**Matching a target density in TaNbC2 (Cm) by varying the strain along [100] under uniaxial stress**

The strain along [100] under uniaxial stress is sought at which the density of TaNbC2 (Cm) reaches 11.02 g/cm³, within 0.01 g/cm³. This is answered by calculations with PET-MAD-S 1.6 in UPET 0.3.1. Available settings: -4.5, -3, -1.5 and 0 %. No other settings can be run.

The starting point is −3 %. There, 11.14 g/cm³ is found. 0 % is chosen next. The reason is that the current value is too high and stretching a crystal usually lowers its density. The run at 0 % gives 11.02 g/cm³. The result is close enough to 11.02 g/cm³, and the search is complete.